Calculations with PBEsol in Quantum ESPRESSO were used to find at which share of O replaced by F the lattice parameter a of RuO2 (rutile) came to 4.5771 Å, within 0.0050 Å. Only the settings 0, 6.25, 12.5 and 25 % were open to calculation.

The run at 0 % came first and gave 4.4679 Å. At the outermost setting, the first run had returned a value below the target. The search continued on the one remaining side with 6.25 %, which gave 4.4805 Å. The change was in the right direction but too small. A run further along, at 12.5 %, gave 4.5002 Å. The result had moved toward the target without reaching it, so 25 %, further in the same direction, was tried next and gave 4.5778 Å. This was within the tolerance, and the search ended. Interpolation between the runs placed the exact value of 4.5771 Å at roughly 24.89 %.